This search covers 13 crystals of space group Pnma. The target volume per atom is 8.348 Å³, with a tolerance of 0.700 Å³. One candidate at a time is calculated with MACE-MPA-0, using MACE. For every candidate, the mean atomic mass is known beforehand. The following table gives it.

```
candidate  mean atomic mass (u)
RhSi                       65.5
CaTiO3                     27.2
GaHO2                      25.7
GdScO3                     50.0
SrCaSn                     82.1
InSe                       96.9
BaH2                       46.4
ZnSnO3                     46.4
BaF2                       58.4
Bi2Se3                    131.0
NaSbO3                     38.5
CdCO3                      34.5
ScAlAs2                    55.4
```

Earlier results for crystals of space group Pnma help here. In them, mean atomic mass and volume per atom mostly increase together. The choice of candidate follows from this. We start with RhSi. The calculation gives 14.006 Å³. The value is too high. We therefore choose a crystal with a lower mean atomic mass. That crystal is BaH2, with 46.4 u. It gives 18.335 Å³. The result for BaH2 is further from the target than before. This runs against the rule of thumb. Other factors besides the mean atomic mass play a part. The search continues. Since the result is too high, the next candidate has a lower mean atomic mass. It is GaHO2, whose mean atomic mass is 25.7 u. The calculation gives 8.527 Å³. The value meets the target of 8.348 Å³. The search ends with this crystal.